Here is the question. Which of these 10 crystals of the Cu3Au type has a Debye temperature of 193.2 K, within 6.0 K? We calculate the Debye temperature one candidate at a time, with MACE-MPA-0 in MACE.

From earlier calculations, we already know the volume per atom of each candidate. Here they are.

```
candidate  volume per atom (Å³)
VRh3                      13.93
Cd3Pd                     19.30
LaPb3                     30.46
FeCo3                     11.31
Al3In                     18.84
ScPt3                     16.25
LaGe3                     22.05
GdPt3                     18.02
LaSn3                     27.65
YZr3                      25.05
```

Earlier results give us a hint for crystals of the Cu3Au type. Those with a larger volume per atom mostly have a lower Debye temperature. We let this guide the choice.

1. First up is VRh3, which gives 509.6 K.
2. That is too high. So we want a crystal whose volume per atom is larger. We take LaPb3, with a volume per atom of 30.46 Å³. It gives 146.7 K.
3. The last two results define a straight line. That line reaches the target near a volume per atom of 28.34 Å³. So we take LaSn3, at 27.65 Å³, and get 192.3 K.

That result falls inside the tolerance. The search ends here with this crystal, after three runs.